We want to find, among 11 crystals of three elements, a crystal with a longitudinal speed of sound of 4.542 km/s, allowing 0.060 km/s either way. The longitudinal speed of sound is calculated one candidate after another with EAM in LAMMPS. Each candidate is listed below together with its mean atomic mass, which is known beforehand.

```
candidate         mean atomic mass (u)
AgAuPt2 (Pmm2)                  173.75
Fe2Co3Ag3 (P4mm)                 76.51
Co6NiPt (Pmm2)                   75.92
Fe2PdPt (I4/mmm)                103.30
Ni3PdPt4 (P4mm)                 132.85
Zr2FeCu3 (R-3m)                  71.49
NiCu2Ag (P4mm)                   73.41
Al2Cu3Ag (P3m1)                  58.75
Fe5Ni4Pt (Pmmm)                  70.91
Ti2Co3Ag (R-3m)                  63.40
AgAuPt2 (P2/m)                  173.75
```

Earlier results for crystals of three elements show that mean atomic mass and longitudinal speed of sound mostly move in opposite directions, so that a higher mean atomic mass tends to go with a smaller value of longitudinal speed of sound. We use this to guide the choice among the candidates. First we calculate Ti2Co3Ag and obtain a longitudinal speed of sound of 5.417 km/s. We are above the target and therefore move to a higher mean atomic mass. For Ni3PdPt4, at 132.85 u, we find 4.291 km/s. Since the result is too low, we choose Fe2PdPt, whose mean atomic mass of 103.30 u is lower. The calculation gives 4.516 km/s. This is the crystal we were looking for, and it took three runs to find it.